Which of 11 crystals of three elements has a maximum zone-centre phonon frequency without LO shift of 89.89 cm⁻¹, within 20.00 cm⁻¹? To answer this, we run PBE calculations in Quantum ESPRESSO 7.5, one candidate at a time. The table below lists the volume per atom for each candidate, taken from earlier calculations.

| candidate | structure | volume per atom (Å³) |
|---|---|---|
| Ca3PI3 | Pm-3m | 34.022 |
| Ag2HBr | P4/nmm | 19.787 |
| ZrCoAs | half-Heusler | 16.597 |
| RuWMo2 | Heusler | 15.483 |
| SiGeSn2 | P3m1 | 28.950 |
| LaAsO3 | P2_1/m | 14.594 |
| BaTaO3 | cubic perovskite | 14.036 |
| BaTiO3 | P4mm | 13.441 |
| GePbI4 | C2/m | 39.260 |
| LiCuCl2 | P4/mmm | 16.948 |
| K2NaCl3 | P-3m1 | 28.970 |

To choose the next candidate, I rely on earlier results for crystals of three elements: those with a larger volume per atom mostly have a lower maximum zone-centre phonon frequency without LO shift.

We begin the search with K2NaCl3. Its maximum zone-centre phonon frequency without LO shift comes out as 196.92 cm⁻¹. To bring the result down, we look for a crystal with a larger volume per atom. Ca3PI3, at 34.022 Å³, gives 186.03 cm⁻¹. Since the last value is too high, the next candidate is GePbI4, with a larger volume per atom of 39.260 Å³. We obtain 91.22 cm⁻¹. This matches 89.89 cm⁻¹ within the tolerance, so the search ends here after three runs.